## The in-plane stress of Al2Ru (Fddd) as a function of biaxial strain in the (001) plane

At what biaxial strain in the (001) plane would the in-plane stress of Al2Ru (Fddd) reach 3.9 GPa, within 0.8 GPa? Calculations with r2SCAN in VASP were used to find out. Only a fixed set of settings was available for the simulations: -2, -1, +1 and +2 %.

At -2 %, the starting point, the result was -8.8 GPa. With the current value too low, the search drew on a basic fact: more stretching needs more tensile stress. Following it, the next run was made at +1 % and gave 3.7 GPa. This matched 3.9 GPa closely enough, and the search was complete.